We look for the number of layers that gives SnO (Pmn2_1) an electron affinity of 3.275 eV, within 0.030 eV. Each run is a PBE+D3(BJ) calculation in Quantum ESPRESSO. Runs were possible at a fixed set of settings only. These were 1, 2, 3 and 4 layers.

At 1 layer, the calculation gives 2.815 eV. The search began at an extreme setting. The result came out too low. Only settings on one side can raise it, so 2 layers is next. The new value is 3.122 eV. The change helped but fell short. A run further along, at 3 layers, gives 3.288 eV. The target is reached, and the search ends after three runs.